The goal is to find the biaxial strain in the (010) plane at which the volume per atom for Si7Ge4Sn3 (Cm) comes to 25.7 Å³, within 0.1 Å³. I ran PET-OMat-S calculations in UPET at several settings. We can only run at 0, +1.2, +2.4 and +3.6 %, which means the closest match among those is the best we can report.

The first setting tried is 0 %, which gives 24.3 Å³. The value so far is too low. Since stretching a crystal usually gives it more volume, the next setting to try is +2.4 %, which gave 25.2 Å³. Going by a straight line through the previous two points, the target should be near +3.7 %. At +3.6 %, the nearest setting on offer, the result is 25.7 Å³. That sits within the tolerance of the target, so no further runs are needed. Total: three runs.